This search addresses the strain along [1-100] under uniaxial stress at which Ti2AlC (P6_3/mmc) attains a volume per atom of 13.677 Å³ (tolerance 0.010 Å³), using the unnamed code at the r2SCAN level. No settings other than -3, -2, -1 and 0 % were available for the calculations.

The first run, at 0 %, gives 13.856 Å³. The current value was too high. Given that stretching a crystal usually gives it more volume, a run at -1 % was carried out, and 13.764 Å³ was found. From a straight line through the two most recent results, the target is expected at about -1.9 %. At -2 %, the nearest available setting, 13.673 Å³ is obtained. With 13.673 Å³ at -2 %, the target is reached. In total, three runs were required.

All runs described above are listed in the table below in the order in which they were performed.

```
strain (%),volume per atom (Å³)
0,13.856
-1,13.764
-2,13.673
```